# Adjustment of share of Ag replaced by Li to reach a chosen band gap for AgBr (rock salt)

This section determines the share of Ag replaced by Li at which the band gap of AgBr (rock salt) reaches 0.59 eV, within 0.05 eV. The answer is obtained from PBEsol calculations in Quantum ESPRESSO 7.5. The available runs are restricted to the settings 0, 25, 75 and 100 %.

The initial run is made at 0 % and gives 0.49 eV. Because the initial run was made at the extreme setting and its value was too low, the search could continue in one direction only. At 25 % the value is 0.61 eV. The result agrees with the target of 0.59 eV within the tolerance, so no further run is needed. The setting for exactly 0.59 eV, interpolated between the runs, is about 20.8 %.